This search asks which of 11 crystals of space group P2_1/c that contain oxygen has a formation energy of −2.0903 eV/atom, within 0.0500 eV/atom. We calculate the formation energy with MACE-MPA-0+D3(BJ) in MACE, one candidate at a time. Earlier calculations give the mean nearest-neighbour distance of each candidate, listed below.

```
candidate  mean nearest-neighbour distance (Å)
Y2ZrHgO6                                2.1192
NaHSeO4                                 1.5687
HfGeO4                                  1.9292
TaNO                                    2.0308
CaMgO4                                  1.7329
TiGeO4                                  1.9100
ScTaPb2O6                               2.1337
Y2MgZrO6                                2.1086
La2CdSnO6                               2.1570
ZrGeO4                                  1.9366
ZrTiO4                                  1.9813
```

The search draws on a trend from earlier results: crystals of space group P2_1/c that contain oxygen with a larger mean nearest-neighbour distance mostly have a lower formation energy.

We start with ZrGeO4, whose formation energy comes out as −2.6382 eV/atom. Too low, so we choose CaMgO4, whose mean nearest-neighbour distance is smaller at 1.7329 Å. Its result is −2.0566 eV/atom. This crystal reaches the target of −2.0903 eV/atom within the tolerance, and the search stops.